**Selecting among crystals of space group Amm2 that contain nitrogen by their densities**

This search targets a density of 5.01 g/cm³ (within 0.40 g/cm³) among 12 crystals of space group Amm2 that contain nitrogen. I calculate candidates one by one with PBE in GPAW 26.7.0.

Each candidate's mean atomic mass is known in advance, as listed in the following table.

\begin{tabular}{lr}
\hline
candidate & mean atomic mass (u) \\
\hline
TaW2CN2 & 98 \\
Ta2WCN2 & 98 \\
WMoN2 & 77 \\
Al2B2SbN3 & 30 \\
Nb7WCN5 & 65 \\
Ga3AlN4 & 37 \\
AlGa2BN4 & 29 \\
TaNb4N5 & 62 \\
TaNb4C3N2 & 62 \\
Ti3VW2N6 & 54 \\
TaNb4C4N & 61 \\
Al4AsN3 & 28 \\
\hline
\end{tabular}

Since earlier results for crystals of space group Amm2 that contain nitrogen mostly pair a higher mean atomic mass with a higher density, I use the mean atomic mass to pick which candidate to try.

1. I begin with WMoN2 and find a density of 12.47 g/cm³.
2. Since the value is too high, the next candidate should have a lower mean atomic mass. I take Al2B2SbN3 (30 u), which yields 3.43 g/cm³.
3. A linear estimate from the last two points gives a mean atomic mass of about 38 u. I therefore calculate Ga3AlN4, with 37 u the closest remaining, and get 5.14 g/cm³.

The value agrees with 5.01 g/cm³ within the tolerance, so this crystal is the answer to the search.